In this example we wanted to know at which pressure the mean nearest-neighbour distance of HfSi2GeO8 (P3m1) reached 1.6528 Å, within 0.0009 Å. We answered this with r2SCAN calculations in VASP. We could only run calculations at 0, 1.5, 3 and 4.5 GPa, so we limited the search to these settings.

At 4.5 GPa, the first calculation gave 1.6354 Å. At this point the value was too low. We knew that pressure usually brings the atoms closer together, so we chose 1.5 GPa as the next setting, on the side that this pointed to. It gave 1.6467 Å. The last two runs defined a straight line, which met the target at about -0.1 GPa. We chose 0 GPa as the nearest setting, and it gave 1.6526 Å. The value lay within the tolerance, and the search was complete after three runs.

Here are all of the runs from this walkthrough, listed in the order they were made.

\begin{tabular}{lr}
\hline
pressure (GPa) & mean nearest-neighbour distance (Å) \\
\hline
4.5 & 1.6354 \\
1.5 & 1.6467 \\
0 & 1.6526 \\
\hline
\end{tabular}